Selecting from crystals that contain magnesium by effective electron mass

The question here is which of 9 crystals that contain magnesium has an effective electron mass of 0.240 mₑ, within 0.010 mₑ. The effective electron mass was calculated with PW91 in VASP 6.6.1, for one candidate at a time. Before these calculations, the structures were relaxed with a different method, PBEsol.

The following table lists the band gap of each candidate, taken from earlier calculations.

```
candidate          band gap (eV)
Mg4Si3GeSe12 (R3)           0.31
MgZnSi2O6 (R3)              4.67
MgZnSn2O6 (R3)              2.05
Mg3Zn5O8 (P3m1)             1.38
MgHf2ZnO6 (R3)              4.55
Mg2Zn3CdO6 (R3)             1.31
MgZnGe2O6 (R3)              3.05
Mg2Hg3Te5 (Imm2)            0.42
MgZn3Cd2O6 (R3)             0.72
```

The choice is guided by earlier results for crystals that contain magnesium: those with a larger band gap mostly also have a larger effective electron mass.

1. For the first candidate, Mg4Si3GeSe12, the calculation yields an effective electron mass of 0.179 mₑ.
2. This is too low, so the next candidate should have a larger band gap. We chose Mg2Zn3CdO6, with a band gap of 1.31 eV, which gives 0.216 mₑ.
3. A straight line through the last two results puts the target at a band gap of about 1.96 eV. Of the candidates left, MgZnSn2O6 comes nearest (2.05 eV), and it gives 0.246 mₑ.

This crystal therefore meets the requirement, and no further candidates need to be calculated.